The task: find the biaxial strain in the (001) plane that gives Li5PS4Cl2 (Amm2) an effective hole mass of 1.699 mₑ, within 0.010 mₑ. We use GLLB-SC in GPAW. The crystal structures come from an earlier relaxation with r2SCAN. Only the settings -1, -0.5, 0 and +0.5 % are available for a run, and the search stays within them.

Starting at -0.5 %, we find 1.558 mₑ. Too low, and with only one run we cannot yet choose a direction. At +0.5 %, the second run yields 1.702 mₑ. This meets the target of 1.699 mₑ within the tolerance, after two runs in total. Between the runs, the value would equal 1.699 mₑ exactly at about +0.479 %.